At what pressure does NaCl (rock salt) have a volume per atom of 21.87 Å³, within 0.20 Å³? PET-MAD-S 1.6 runs in UPET are used to find out. The available settings are 0, 2, 4, 6 and 8 GPa, and nothing in between can be run.

Run one: 4 GPa, giving 19.65 Å³. Current value: too low. It is known that pressure lowers the volume per atom. Accordingly, 2 GPa comes next and gives 20.65 Å³.

From the last two runs, a linear estimate gives roughly -0.4 GPa. 0 GPa is the nearest setting on offer, and it yields 21.98 Å³. Close enough to 21.87 Å³. The search stops after three runs.